Sought: one of 10 films with (110) faces with an ionisation energy of 8.50 eV, within 0.10 eV. Candidates are calculated one at a time with LDA in SIESTA 5.4.2. All calculations used structures relaxed earlier with PBEsol. Earlier calculations give the band gap for each candidate, as follows.

| candidate | crystal structure | film | band gap (eV) |
|---|---|---|---|
| GaAlN2(110) | P4/mmm | 10.3 Å | 0.5 |
| NaPN2(110) | I-42d | 8.8 Å | 2.9 |
| SiO2(110) | rutile | 5.9 Å | 4.0 |
| ScN(110) | rock salt | 9.5 Å | 0.3 |
| Mg2HgSi3N6(110) | – | 10 Å, Hg at the surface | 2.3 |
| ZnGeP2(110) | I-42d | 5.8 Å | 0.2 |
| NaSi2N3(110) | Cmc2_1 | 4.8 Å | 3.0 |
| Mg3HF5(110) | – | 10 Å, H at the surface | 3.3 |
| In2AsP(110) | I-42d | 6.3 Å | 0.4 |
| RbAuO(110) | I4/mmm | 14.0 Å | 1.5 |

Among films with (110) faces, those with a larger band gap have mostly had a higher ionisation energy in earlier results, and the search uses this.

For NaPN2(110), the first candidate, the ionisation energy is 5.38 eV. The result lies below the target, so SiO2(110) is tried next, as its band gap is larger (4.0 eV). It gives 8.44 eV. This meets the target within the tolerance, so the search ends here with this crystal.